### Finding a target substitution energy among cadmium-doped crystals

The task: among 13 cadmium-doped crystals, find a crystal with a substitution energy of 4.280 eV, within 0.200 eV. The unnamed code with PBEsol calculates one candidate after another.

For each candidate, the distance to the site's neighbours is already known from earlier calculations:

```
candidate	crystal structure	defect	mean distance to neighbours (Å)
CoTe2	Pnnm	Cd-doped, cell of 24 atoms	2.8297
SrCu2Sb2	Cmme	Cd-doped, cell of 30 atoms	2.6876
VO2	P4_2/mnm	Cd-doped, cell of 24 atoms	2.1810
Ca2NiH4	Cmmm	Cd-doped, cell of 28 atoms	2.6411
In2SnTe	I-42d	Cd-doped, cell of 32 atoms	2.8204
Ga3Sn	Cm	Cd-doped, cell of 32 atoms	2.8762
AlGaInP3	P3m1	Cd-doped, +1% biaxial strain in the (0001) plane, cell of 24 atoms	2.5058
Th3In5	Cmcm	Cd-doped, cell of 32 atoms	3.2298
InCuTe2	I-42d	Cd-doped, cell of 32 atoms	2.7966
SnO2	Pbcn	Cd-doped, cell of 24 atoms	2.1759
La2Zn2SbAsO2	P4mm	Cd-doped, cell of 32 atoms	2.8412
GaN	zinc blende	Cd-doped, cell of 32 atoms	2.1640
Ag6Au7	R-3m	Cd-doped, cell of 52 atoms	3.2055
```

The choice follows a trend from earlier results for cadmium-doped crystals: those with a larger distance to the site's neighbours mostly have a lower substitution energy.

We begin with Cd-doped AlGaInP3 and obtain 0.911 eV. The value falls short, so the search moves to a smaller distance to the site's neighbours. Cd-doped SnO2, at 2.1759 Å, returns 5.568 eV. A straight line through the last two results puts the target at a distance to the site's neighbours of about 2.2671 Å. Among the crystals left, Cd-doped VO2 comes nearest with 2.1810 Å, and it gives 4.319 eV. So the search ends here, with the crystal it looks for.